For Cu3PSe2S2 (C2), we want to find the shear strain between [100] and [010] at which the maximum zone-centre phonon frequency without LO shift comes to 416.0 cm⁻¹, within 1.0 cm⁻¹. We answer this with calculations using PET-OMat-S in UPET. Before we look for an answer, keep in mind that calculations can only be run at a fixed set of settings, namely 0, +2.25, +4.5 and +6.75 %.

The search starts at 0 %, where the result is 410.5 cm⁻¹.

With +2.25 %, the next run gives 413.4 cm⁻¹. We chose this setting because the first run, made at one end of the range, gave a value that was too low, which leaves only the settings on one side.

If we draw a straight line through the last two results, it meets the target at roughly +4.3 %. We take the closest available setting, +4.5 %, and get 419.3 cm⁻¹.

Between +2.25 % and +4.5 % there is no further setting to try, and the target of 416.0 cm⁻¹ falls between their results. Since neither lies within the tolerance, no setting matches. Of the two, +2.25 % comes closest, giving 413.4 cm⁻¹. Joining the two results by a straight line, we would reach the target at about +3.2 %.